# Search over share of S replaced by N for a target lattice parameter b of ZrSeS (C2/m)

The aim was to find the share of S replaced by N at which the lattice parameter b of ZrSeS (C2/m) reached 3.692 Å, within 0.004 Å. Each run was a PET-OMat-S+D3(BJ) calculation in UPET. The settings open to the runs were limited to 0, 8.33, 12.5 and 25 %.

The search began at 8.33 %, which gave 3.681 Å. The value was below the target. With only one run the direction was unknown, so a second run followed at 12.5 %, giving 3.659 Å.

The direction proved wrong, and the search went to 0 % on the other side, where the value was 3.692 Å. That value was close enough to 3.692 Å, and the search stopped there, having taken three runs.